Volume per atom of GaBSbP (P3m1) as a function of strain along [0001] under uniaxial stress

Sought: the strain along [0001] under uniaxial stress that gives GaBSbP (P3m1) a volume per atom of 19.103 Å³ ± 0.030 Å³. Method: AM05. Program: SIESTA. Calculations are available only at -4.5, -3, -1.5 and 0 %.

Starting at 0 %, the value obtained is 19.330 Å³.

The result is too high. The next setting, -1.5 %, was taken on the side indicated by the fact that stretching a crystal usually gives it more volume. It gave 19.108 Å³.

The deviation from the target 19.103 Å³ is within the tolerance, so the search stops here.